Finding the strain along [1-100] under uniaxial stress that gives Te (P3_121) a chosen volume per atom

For Te (P3_121), the volume per atom depends on the strain along [1-100] under uniaxial stress. The search seeks a volume per atom of 32.17 Å³, within 0.02 Å³. The calculations use VASP 6.6.1 with PBEsol. The possible settings are 0, +0.75, +1.5 and +2.25 %. Values between them were not calculated.

A first calculation at 0 % yields 32.07 Å³.

So far the value was too low. The search moved to +1.5 % because stretching a crystal usually gives it more volume. This run gave 32.29 Å³.

A linear estimate from the last two runs puts the target near +0.68 %. The closest setting is +0.75 %, which gives 32.18 Å³.

This is within the tolerance, and the search ended.